### Finding the shear strain between [001] and [110] at which K2Te (antifluorite) reaches a target minimum direct gap

We seek the shear strain between [001] and [110] at which the minimum direct gap of K2Te (antifluorite) reaches 3.614 eV within 0.008 eV, using calculations with B3PW91 in PySCF 2.15.1. Before the calculations, each structure was relaxed with LDA. The accessible settings are limited to 0, +2.25, +4.5 and +6.75 %.

The calculation at +2.25 % comes first and gives 3.672 eV.

The value is too high. Since a single run gives no direction, a second run follows at +4.5 %, giving 3.638 eV.

From a straight line through the last two results, the target lies at about +6.1 %. We run at +6.75 %, the nearest setting available, and obtain 3.600 eV.

No setting meets the tolerance. The target 3.614 eV lies between the results for the neighbouring settings +4.5 % and +6.75 %, and neither is close enough. The closest is +6.75 %, with 3.600 eV. Linear interpolation reaches the target at about +5.9 %.

The following table collects all runs from the preceding description, in the order in which they were made.

| strain (%) | minimum direct gap (eV) |
|---|---|
| 2.25 | 3.672 |
| 4.5 | 3.638 |
| 6.75 | 3.600 |